This search uses LDA in Quantum ESPRESSO 7.5 to calculate the work function of 12 films that contain carbon, one at a time, until one comes to 3.755 eV within 0.050 eV.

Earlier calculations already give the mean nearest-neighbour distance of each candidate:

| candidate | crystal structure | film | mean nearest-neighbour distance (Å) |
|---|---|---|---|
| WMoC2S2(010) | Cm | 5.6 Å | 1.894 |
| TiWCN(11-20) | P3m1 | 4.3 Å | 2.013 |
| Ti2CN(11-20) | R-3m | 4.5 Å | 2.052 |
| Zr2AlC(11-20) | P6_3/mmc | 4.9 Å | 2.301 |
| Ta5VC6(100) | C2/m | 19.8 Å | 2.132 |
| Zr2Hf3C5(001) | – | 12 Å, Zr at the surface | 2.258 |
| RbC8(10-10) | P6/mmm | 4.3 Å | 1.455 |
| HfC(110) | rock salt | 6.5 Å | 2.145 |
| NbSiC2(10-10) | P6_3mc | 5.5 Å | 1.899 |
| Ta2Nb2BC(10-10) | P-3m1 | 8.1 Å | 2.155 |
| Hf3V2C5(001) | – | 12 Å, V at the surface | 2.084 |
| TaNbC2(11-20) | R-3m | 9.4 Å | 2.142 |

The choice is guided by a trend seen earlier for films that contain carbon: those with a larger mean nearest-neighbour distance tend to have a smaller work function. The first candidate is WMoC2S2(010), with a work function of 5.516 eV. Above target. Next is Zr2AlC(11-20), chosen for its larger mean nearest-neighbour distance (2.301 Å), and it gives 3.746 eV. That matches 3.755 eV closely enough, so this crystal is the one.